## A target Young's modulus among crystals of space group P3m1

We're looking through 9 crystals of space group P3m1 for a Young's modulus of 72.7 GPa, with a tolerance of 10.0 GPa. The Young's modulus of each candidate is calculated with PET-OMat-S in UPET as we go.

The table below lists the volume per atom of each candidate, known from earlier calculations.

| candidate | volume per atom (Å³) |
|---|---|
| Mn2Co5Pt3 | 12.60 |
| AlNiPt | 13.66 |
| B2AsN | 9.92 |
| ZnCd3SeS3 | 25.54 |
| Y3Al2GaN6 | 14.64 |
| ZrTiNbN3 | 10.91 |
| ZrHf2CN2 | 12.16 |
| Ni2CuPt | 12.56 |
| CrW2MoN4 | 9.82 |

We can lean on earlier results here. For crystals of space group P3m1, a larger volume per atom mostly comes with a lower Young's modulus.

The first candidate is Mn2Co5Pt3, and it gives 179.5 GPa.

The value is too high. A crystal with a larger volume per atom is taken next, Y3Al2GaN6 (14.64 Å³), and gives 102.5 GPa.

That is too high, so a crystal with a larger volume per atom comes next: ZnCd3SeS3, with a volume per atom of 25.54 Å³. It gives 50.6 GPa.

So this is where the search ends up after three runs. From the results so far and the rule we used to steer it, the crystal we want should have a volume per atom between 14.64 Å³ and 25.54 Å³, with 72.7 GPa as the goal. None of the candidates we haven't tried yet falls inside that range. The closest result was for ZnCd3SeS3, at 50.6 GPa.